# Screening crystals that contain germanium for a target band gap

Among 8 crystals that contain germanium, one with a band gap of 0.363 eV, within 0.020 eV, is sought. Each candidate gets its own LDA+SOC calculation in GPAW 26.7.0. Relaxation was done separately, with r2SCAN+rVV10, ahead of these calculations. The table gives the mean atomic mass of each candidate, known in advance.

```
candidate,structure,mean atomic mass (u)
SiGe8C7,P3m1,43.33
GeH4,P2_12_12_1,15.33
Ge2Sb2Te5,P-3m1,114.09
GeTe,Pnma,100.11
GeSn3Se4,Pm,93.08
Ge4Te3Se,Pmc2_1,94.04
ScGe2SbSe5,P3m1,78.54
ScGe2SbS5,P3m1,52.48
```

Earlier results for crystals that contain germanium show that those with a higher mean atomic mass mostly have a smaller band gap. This guides the choice.

1. The first candidate is Ge2Sb2Te5. Its band gap comes out as 0.000 eV.
2. That is below the target, so the next candidate should have a lower mean atomic mass: GeTe, whose mean atomic mass is 100.11 u. It gives 0.350 eV.

Found after two runs: this crystal is within the tolerance of the target value.